This part records a search among 9 films with (100) faces for an ionisation energy of 6.18 eV, within 0.07 eV. Each candidate was calculated on its own with WC in SIESTA. All structures come from an earlier relaxation with r2SCAN, and I used them as they were. Here are the candidates with their band gap, as found in earlier calculations:

```
candidate	crystal structure	film	band gap (eV)
Sr2GaSbO6(100)	I4/m	5.5 Å	1.98
CsAuBr3(100)	I4/mmm	7.6 Å	1.32
In3As2P(100)	Imm2	6.4 Å	0.56
Cd6TeS5(100)	C2	12.6 Å	1.38
GaIn4As5(100)	I-4	19.0 Å	0.71
Mg4ZnO5(100)	C2/m	17.2 Å	0.31
MgCd2S3(100)	Pmn2_1	8.2 Å	2.30
AlIn2SbAs2(100)	Imm2	6.4 Å	0.31
Ga5As3P2(100)	Imm2	7.9 Å	1.11
```

Earlier results show that, among films with (100) faces, a larger band gap mostly goes with a higher ionisation energy. This guided which candidate I tried next.

The search began with Ga5As3P2(100), which gave an ionisation energy of 5.03 eV. Too low. I picked MgCd2S3(100) next, with a larger band gap of 2.30 eV, and obtained 6.19 eV. Since this result is within the tolerance, I stopped here. This is the crystal the search was for.